To establish the strain along [0001] under uniaxial stress that gives GaAgO2 (R-3m) a band gap of 0.65 eV, within 0.01 eV, a series of PBEsol calculations is run in Quantum ESPRESSO 7.5. Calculations are available only at -0.8, 0, +0.8 and +1.6 %.

Starting at -0.8 %, the calculation gives 0.69 eV. A value that is too high at the very edge of the range leaves only one direction open. Accordingly, 0 % is tried next, with a result of 0.65 eV. This is within the tolerance of the target, and the search ends here.